The share of Al replaced by Ga that gives Al2O3 (R3m) a chosen band gap

At which share of Al replaced by Ga does the band gap of Al2O3 (R3m) reach 2.929 eV? A deviation of 0.100 eV is allowed. The runs use PW91 in SIESTA. These calculations used fixed structures. They had been relaxed earlier with PBEsol. The settings at which a calculation may be performed are restricted to 0, 25, 50, 75 and 100 %.

A first calculation at 25 % gives 3.465 eV. The value is above the target. The direction is not yet known. A second run at 75 % gives 2.327 eV. A straight line through the last two runs reaches the target at about 49 %. The nearest available setting is 50 %. It gives 2.906 eV. This is within the tolerance. The search ends here.